### Search over biaxial strain in the plane normal to [001] for a target pressure of YSi (rock salt)

The target is a pressure of -3.1 GPa for YSi (rock salt), with a tolerance of 0.3 GPa. The setting varied is biaxial strain in the plane normal to [001], and each point is calculated with r2SCAN in the unnamed plane-wave code. The accessible settings are limited to -4.56, -0.38, +3.28 and +4.17 %.

A first calculation at -4.56 % returns 7.2 GPa. The value so far is too high. Since stretching a crystal lowers the pressure in it, the next run uses -0.38 %, which gives 0.5 GPa. By a linear estimate, the target lies at about +1.87 %. The next run uses +3.28 %, the nearest available, and gives -3.2 GPa. This meets the target within the tolerance, which ends the search.

Table of all runs in chronological order:

| strain (%) | pressure (GPa) |
|---|---|
| -4.56 | 7.2 |
| -0.38 | 0.5 |
| 3.28 | -3.2 |